The question here is at which share of S replaced by Se the transverse speed of sound of Na5InS4 (P2_1/m) reaches 1.701 km/s, within 0.010 km/s. I answered it with MACE-MPA-0 calculations in MACE. Only a fixed set of settings could be run, namely 37.5, 50, 87.5 and 100 %.

The starting point was 37.5 %, where the value came out as 1.900 km/s. Since the first result, taken at the outermost setting, was too high, only one direction was left to explore. The next run used 87.5 % and returned 1.704 km/s. The result meets the target of 1.701 km/s within the tolerance, which ended the search after two runs.